The volume per atom of Si (Cmcm) depends on the biaxial strain in the (100) plane. Runs with PBEsol in the unnamed plane-wave code are used to find where it comes to 22.005 Å³, within 0.100 Å³. Runs can only be done at -3, -1.5, 0, +1.5 and +3 %. Nothing in between is available.

Starting at -1.5 %, the calculation returns 21.100 Å³.

We know that stretching a crystal usually gives it more volume. With the value so far too low, the next setting to try is 0 %. It gives 21.566 Å³.

Joining the last two results by a straight line gives about +1.4 % for the target. At +1.5 %, the nearest setting, the result is 22.072 Å³.

That is close enough to the target of 22.005 Å³, so the search stops here after three runs.